### Target bulk modulus among crystals of space group R3m

Among 10 crystals of space group R3m, we search for one with a bulk modulus of 39 GPa, within 6 GPa. Candidates are calculated one at a time with PET-OMat-S in UPET. Earlier calculations provide the mean nearest-neighbour distances below for the candidates.

```
candidate,mean nearest-neighbour distance (Å)
BeCd4Te4Se,2.6878
YNbCS,2.3973
NiAgAsBr,2.5224
GaMo2C,2.2799
Nb3Co7W3,2.5157
GaIn4As3P2,2.5817
Ga3InBAs5,2.3920
PdSnSb2,2.6912
Cd5Te2S3,2.6258
CdCuSe2,2.4814
```

The choice is guided by earlier results for crystals of space group R3m: where the mean nearest-neighbour distance is larger, the bulk modulus is mostly lower. The search begins with CdCuSe2, at 52 GPa. The result is too high. Next is Nb3Co7W3, whose mean nearest-neighbour distance is larger (2.5157 Å), giving 225 GPa. Against the rule of thumb, Nb3Co7W3 moved the result away from the target. The mean nearest-neighbour distance is not all that counts, and the search goes on. Since the value exceeds the target, BeCd4Te4Se follows, with a larger mean nearest-neighbour distance (2.6878 Å) and a result of 39 GPa. With the target of 39 GPa met within tolerance, this crystal ends the search. In total, three runs were made.